To find the share of Hf replaced by Sn for which the volume per atom of HfO2 (P4_2/nmc) equals 10.990 Å³ within 0.010 Å³, we run a series of r2SCAN+rVV10 calculations in the unnamed plane-wave code. The choice is restricted to the settings 0, 25, 50, 75 and 100 %, since runs are possible at these values only.

The search begins at 25 %, with a result of 11.114 Å³. Since the result is too high and the direction is not yet known, a second run at 0 % is needed. It yields 10.985 Å³.

This is close enough to the target of 10.990 Å³, within the tolerance, and the search ends after two runs. An interpolation between the runs places the exact value of 10.990 Å³ at roughly 1.0 %.